I wanted to find the biaxial strain in the (001) plane at which TiO2 (C2/m) has a volume per atom of 12.34 Å³ (tolerance 0.02 Å³), so I ran UPET with PET-OMat-S at several settings. I can't choose the setting freely. The runs can be done at -1.6, -0.8, 0, +0.8 and +1.6 % and at no other values.

The first calculation was at 0 %. It came out at 12.23 Å³. The last result was too low, and since stretching a crystal usually gives it more volume, +1.6 % was the sensible next setting. That run gave 12.46 Å³. The last two runs, joined by a straight line, point to about +0.77 %. I went with +0.8 %, the closest I could do, which gave 12.34 Å³. That falls within the tolerance, so I did not need further runs. It took three runs in all.